The question here was which of the 9 crystals that contain aluminium reaches a minimum direct gap of 1.70 eV to within 0.10 eV. I used r2SCAN in VASP and calculated the candidates one after the other. The table below lists the volume per atom of each candidate, taken from earlier calculations.

| candidate | structure | volume per atom (Å³) |
|---|---|---|
| Al3In2As4P | Imm2 | 24.41 |
| AlBN2 | P-4m2 | 8.07 |
| AlIn4Sb5 | I-4m2 | 34.01 |
| Al2SeS2 | Imm2 | 22.83 |
| LiTi2AlO6 | P4/mmm | 10.89 |
| Al2GaInSb3As | Pm | 28.90 |
| Al4SbP3 | P-43m | 22.51 |
| AlIn2AsP2 | Cm | 24.62 |
| LiHf2AlO6 | Pmm2 | 12.51 |

Since earlier results for crystals that contain aluminium show that a larger volume per atom mostly means a smaller minimum direct gap, I used the volume per atom to decide where to look next.

1. The first candidate I calculated was Al3In2As4P, and its minimum direct gap came out as 1.57 eV.
2. The value was too low. I therefore picked Al2SeS2, with a smaller volume per atom of 22.83 Å³, and got 1.65 eV.

I took this crystal as the answer, having made two runs.